At which pressure does the maximum atomic spin moment of SrZrFe4 (F-43m) reach 1.622 μB, within 0.030 μB? Calculations with PBE in FLEUR answer this. Runs could be performed at 0, 4, 8, 12 and 16 GPa and at no other settings.

Starting at 8 GPa, the value obtained is 1.824 μB. This is too high, and one run does not show which way to go, so a second run is made at 0 GPa. It gives 2.180 μB. By a linear estimate from the last two runs, the target lies at about 12.5 GPa. At 12 GPa, the nearest setting available, the value is 1.708 μB. On a straight line through the two latest results, the target falls at about 14.2 GPa, and the run at 16 GPa, the nearest available setting, gives 1.629 μB. The result falls within the tolerance, which concluded the search.